Calculations with RPBE in VASP, done one candidate at a time, are used to find which of 10 crystals that contain tantalum has a density of states near the Fermi level of 0.249 states/eV per atom within 0.020 states/eV per atom. Structural relaxation preceded these calculations and was done with PBE. Below, the candidates appear with their mean atomic mass, which is known in advance.

| candidate | structure | mean atomic mass (u) |
|---|---|---|
| TaW | Cmmm | 182 |
| Ba2TiTaO6 | P4/mmm | 60 |
| TaNbWC3 | Imm2 | 82 |
| Ba2TaRuO6 | Fm-3m | 65 |
| TaNb2C3 | Amm2 | 67 |
| Zr2HfTaGe4 | Pmmm | 104 |
| Ta2S5 | I4/mmm | 75 |
| Ba2ZrTaO6 | P4/mmm | 64 |
| TaCo6Mo | P4/mmm | 79 |
| TaMoN2 | P-6m2 | 76 |

Among crystals that contain tantalum, a higher mean atomic mass has mostly gone with a higher density of states near the Fermi level in earlier results, and the search uses this to choose.

1. TaMoN2 comes first. Its density of states near the Fermi level is 0.409 states/eV per atom.
2. With the result too high, Ba2TiTaO6 is chosen for its lower mean atomic mass of 60 u. It returns 0.247 states/eV per atom.

This is the crystal the search was looking for, found after two runs.